The question addressed here is at which number of layers the electron affinity of CdCl2 (R-3m) comes to 4.67 eV within 0.02 eV. Calculations with rev-vdW-DF2 in VASP provide the answer. Runs can be carried out at 1, 2, 3 and 5 layers, and at no other setting.

The first run, at 3 layers, gives 4.59 eV.

The value is below the target, but one result cannot show how the setting should change. A second run at 1 layer gives 4.29 eV.

The direction was wrong. A run on the other side, at 5 layers, yields 4.67 eV.

The result therefore matches the target of 4.67 eV within the tolerance, and no further runs are needed.